**Matching a desired electron affinity across films with (100) faces**

We seek, among 14 films with (100) faces, a crystal whose electron affinity equals 2.72 eV to within 0.20 eV, calculating the electron affinity of each candidate in turn with SIESTA 5.4.2 using PBE. The structures had been optimised beforehand with PBEsol, a different method from that of the present calculations. For each of the candidates, the band gap has already been calculated in earlier work, and these values are collected in the table below.

| candidate | crystal structure | film | band gap (eV) |
|---|---|---|---|
| AlFeF5(100) | Immm | 3.6 Å | 0.5 |
| SiGe(100) | Imm2 | 3.9 Å, H-capped | 2.2 |
| K2PtH4(100) | I4/mmm | 11.3 Å | 2.6 |
| TiWO5(100) | Pmn2_1 | 5.7 Å | 1.6 |
| SiGeO4(100) | Pmn2_1 | 7.0 Å | 0.9 |
| WO3(100) | P4/ncc | 10.5 Å | 1.4 |
| MgGeO3(100) | – | 11 Å, O at the surface | 1.9 |
| TiCdCu2S4(100) | I-42m | 10.9 Å | 0.8 |
| AlGa2P3(100) | Imm2 | 5.8 Å | 0.4 |
| LiBeAs(100) | P4/nmm | 7.5 Å | 1.3 |
| SrHfO3(100) | I4/mcm | 11.4 Å | 4.1 |
| IrSbTe(100) | Pca2_1 | 12.8 Å | 0.2 |
| CsCNO(100) | Pnma | 7.8 Å | 4.9 |
| AlGa4N5(100) | I-4 | 14.1 Å | 0.2 |

Since earlier results for films with (100) faces show that those with a larger band gap mostly have a smaller electron affinity, the band gap of each candidate offered a guide to where its electron affinity would lie.

The first candidate is SiGeO4(100), whose electron affinity comes out as 5.90 eV. As the result exceeds the target, the search turns to a crystal with a larger band gap, namely SrHfO3(100) (4.1 eV), and obtains 1.60 eV. As the result falls short of the target, the search turns to a crystal with a smaller band gap, namely K2PtH4(100) (2.6 eV), and obtains 2.06 eV. Because the last value is too low, SiGe(100) is chosen next for its smaller band gap of 2.2 eV, yielding 2.80 eV. As this result meets the target within the tolerance, this crystal is the one being looked for, and the search was complete after four runs.